At which biaxial strain in the (0001) plane does the minimum direct gap of Ba2TaBiO6 (R-3) reach 2.878 eV, within 0.004 eV? We answer this with calculations using r2SCAN+rVV10 in VASP. The structures used here were relaxed beforehand with PBEsol, another method. Runs are available at -1, 0, +1 and +2 % and at no other settings.

Our starting point is +1 %, which gives 2.841 eV. Since the value is too low and one run gives no direction, we probe at +2 %. This gives 2.792 eV. The straight line through our last two points crosses the target near +0.2 %. Running at 0 %, the closest setting, gives 2.875 eV. This result is close enough to the target, so the search stops after three runs.